Among 14 crystals of space group C2/m, a crystal is sought whose minimum direct gap lies within 0.100 eV of 3.553 eV. The minimum direct gap is obtained candidate by candidate from PBE calculations in VASP.

For each candidate, the formation energy has been determined in earlier calculations. These values are as follows.

| candidate | formation energy (eV/atom) |
|---|---|
| Rb2LaLuS4 | -1.855 |
| Sr4ScNbO8 | -3.016 |
| La4PClO4 | -2.958 |
| Mg6ZnSnSe8 | -1.001 |
| Cs2PdI2F4 | -1.731 |
| Ca2SnTeO6 | -1.979 |
| ZnGeO3 | -1.512 |
| Ta2Zn2O7 | -2.271 |
| TaNO | -1.918 |
| Sr2LaTaN4 | -1.028 |
| LiNbO3 | -2.577 |
| Mg3Zn2Be3S8 | -0.839 |
| ZrHfSn2S8 | -0.900 |
| Ta2Cu2O7 | -1.893 |

For crystals of space group C2/m, a higher formation energy has mostly been accompanied by a smaller minimum direct gap in earlier results. This relation is used to direct the search. The search started from TaNO, for which the calculated minimum direct gap is 2.446 eV. The result lies below the target. Accordingly, LiNbO3 was selected, whose formation energy of -2.577 eV/atom is lower. Its calculation yielded 3.755 eV. The last two results, taken on a straight line, point to a formation energy of approximately -2.475 eV/atom. This is best matched among the remaining crystals by Ta2Zn2O7, with -2.271 eV/atom. The result was 3.526 eV. As this agrees with the target of 3.553 eV, the crystal in question is the one sought, found after three runs.